A screen of films that contain nitrogen for a target band gap

Using PBE in GPAW, we went through 11 films that contain nitrogen one candidate at a time, looking for one with a band gap of 1.42 eV, within 0.07 eV.

The following table collects the mean nearest-neighbour distance for each candidate, as obtained in earlier calculations.

| candidate | crystal structure | film | mean nearest-neighbour distance (Å) |
|---|---|---|---|
| TiN(001) | rock salt | 12.7 Å | 2.0789 |
| Sc2AlN3(010) | Immm | 4.5 Å | 2.0928 |
| MgGeN2(11-20) | P3m1 | 8.1 Å | 1.8793 |
| Si2GeN4(001) | P2_1/m | 13.6 Å | 1.7429 |
| YScInN3(110) | – | 10 Å, Y at the surface | 2.2520 |
| InN(11-20) | wurtzite | 5.4 Å | 2.1102 |
| AlN(10-10) | P6_3/mmc | 11.5 Å | 1.9019 |
| BN(110) | zinc blende | 11.5 Å | 1.5340 |
| ZrRuN2(11-20) | R-3m | 5.0 Å | 2.1336 |
| Ti2CrN3(10-10) | P-3m1 | 5.2 Å | 1.9109 |
| NbN(11-20) | WC type | 8.9 Å | 2.1553 |

We are guided by earlier results for films that contain nitrogen, in which a larger mean nearest-neighbour distance mostly came with a smaller band gap.

For InN(11-20), the first candidate, we obtain 0.37 eV.

Being below the target, this calls for a candidate with a smaller mean nearest-neighbour distance. MgGeN2(11-20), at 1.8793 Å, gives 0.71 eV.

The result falls short of the target, which points to a smaller mean nearest-neighbour distance. We therefore take Si2GeN4(001) (1.7429 Å) and obtain 1.46 eV.

The result falls within the tolerance, so this is the crystal the search was after.